**Finding a crystal with a chosen ionisation energy among films that contain aluminium**

Out of 11 films that contain aluminium, the goal is one with an ionisation energy of 6.1 eV, within 0.1 eV. Candidates are calculated one after another with PBE in GPAW 26.7.0 with local orbitals. Here are the band gaps of the candidates, taken from calculations done before:

| candidate | crystal structure | film | band gap (eV) |
|---|---|---|---|
| GaAlSb2(11-20) | R3m | 8.8 Å | 0.78 |
| AlBAs2(11-20) | R3m | 7.4 Å | 0.76 |
| Al2SbP(11-20) | R3m | 8.3 Å | 0.97 |
| TaAlO4(001) | C2/m | 12.4 Å | 3.62 |
| Al2AsP(11-20) | P3m1 | 4.0 Å | 2.11 |
| AlCuS2(110) | I-42d | 7.5 Å | 1.80 |
| Al2O3(100) | C2/m | 11.6 Å | 4.25 |
| AlGaBiSb(11-20) | R3m | 4.5 Å | 1.06 |
| Al10Ga5Sb6As9(100) | – | 10 Å, Sb at the surface | 0.41 |
| AlAgSeS(010) | Cc | 4.2 Å | 2.85 |
| AlInSbN(11-20) | R3m | 3.9 Å | 1.58 |

What helps in picking candidates is that, for films that contain aluminium, earlier results mostly pair a larger band gap with a higher ionisation energy. I started with Al10Ga5Sb6As9(100), which gives 4.5 eV. We are below the target, so I chose AlAgSeS(010), which has a larger band gap (2.85 eV). The calculation gives 6.1 eV. So this crystal is the one, found after two runs.